# Volume per atom of TiN (rock salt) as a function of strain along [110] under uniaxial stress

The aim is to find the strain along [110] under uniaxial stress at which TiN (rock salt) has a volume per atom of 9.43 Å³ to within 0.01 Å³. Each run is a PBE calculation in CP2K. Runs are restricted to -3.6, -2.4, -1.2 and 0 %, with no intermediate settings possible.

At 0 %, the first calculation yields 9.61 Å³. Because stretching a crystal usually gives it more volume, a value that is too high points to -1.2 % as the next setting. That run gives 9.55 Å³.

A straight line through the last two results puts the target near -3.6 %. We run the nearest available setting, -3.6 %, and get 9.43 Å³. This meets the target within the tolerance, which ends the search.